# Screening crystals that contain antimony for a given mean nearest-neighbour distance

Calculations with optB88-vdW in SIESTA 5.4.2 search 13 crystals that contain antimony for a mean nearest-neighbour distance of 2.2343 Å, within 0.0300 Å. One candidate is calculated at a time. The table below gives the known mean atomic mass of every candidate.

| candidate | structure | mean atomic mass (u) |
|---|---|---|
| InSb | Cmcm | 118.29 |
| NaSrSb | half-Heusler | 77.46 |
| Ba3RhSbO7 | I4mm | 62.39 |
| Mg6SbAs3 | Cm | 49.24 |
| Sb2Se3 | P-3m1 | 96.09 |
| Cu3SbS4 | I-42m | 55.08 |
| NaSb | NiAs type | 72.38 |
| In4SbAs3 | P-43m | 100.73 |
| In3Sb2N | P3m1 | 100.33 |
| SbSe2 | C2/c | 93.23 |
| Ba3SbN | P6_3/mmc | 109.55 |
| K4Sb2O5 | Amm2 | 43.63 |
| Ni3Sn2Sb2 | C2/m | 93.86 |

Earlier results for crystals that contain antimony show that those with a higher mean atomic mass mostly have a larger mean nearest-neighbour distance. This trend guided the choice of candidates.

The search starts with NaSb. The result is 3.0012 Å. The result is too high. The next crystal, K4Sb2O5, has a lower mean atomic mass of 43.63 u. It yields 2.2527 Å. The crystal meets the condition. The search took two runs.